The biaxial strain in the (10-10) plane at which the electronic permittivity of RbLaS2 (R-3m) reaches 4.75, within 0.01, was sought by calculations at the PBEsol level with the unnamed plane-wave code. Runs are available at -2.4, -1.2, 0, +1.2 and +2.4 % only.

Initially, 0 % was used, and 4.82 was obtained.

The first value lies above the target. To establish which way to proceed, a second run was carried out at -1.2 %. The result was 4.87.

The last two results, joined by a straight line, place the target at about +1.7 %. At +1.2 %, the nearest setting available, 4.78 was obtained.

Drawing a straight line through the last two points yields about +2.0 % for the target. The next run was therefore performed at +2.4 %, giving 4.75.

The target of 4.75 is thus met within the tolerance, and the search is ended after four runs.

In the table below, each run described above is given in the order of execution.

```
strain (%)  electronic relative permittivity
0                                       4.82
-1.2                                    4.87
1.2                                     4.78
2.4                                     4.75
```